Finding the strain along [110] under uniaxial stress that gives Zn2TeSe (P-4m2) a chosen volume per atom

For Zn2TeSe (P-4m2), we look for the strain along [110] under uniaxial stress that gives a volume per atom of 25.782 Å³, to within 0.010 Å³. Each run is a Stillinger-Weber calculation in LAMMPS 22 Jul 2025. Only the settings -1, 0, +1 and +2 % are open to calculation, and no values in between can be tried.

The search opens with a run at 0 %, which gives 25.643 Å³. So far the value is too low. Physics gives a clear hint here: stretching a crystal usually gives it more volume. Following that hint, we move to +2 % and obtain 25.785 Å³. This meets the tolerance, and no further runs are needed.